For WN (WC type), I look for the biaxial strain in the (0001) plane that brings the density to 16.52 g/cm³, with a tolerance of 0.03 g/cm³. Each run is a PBEsol calculation in GPAW. I can only run the calculation at the following settings: -1.6, -0.8, 0, +0.8 and +1.6 %.

At 0 % the calculation gives 16.34 g/cm³. My result is too low at this point. Since stretching a crystal usually lowers its density, the next setting should be −0.8 %. It gives 16.51 g/cm³. The result is close enough to the target, so I end the search after two runs.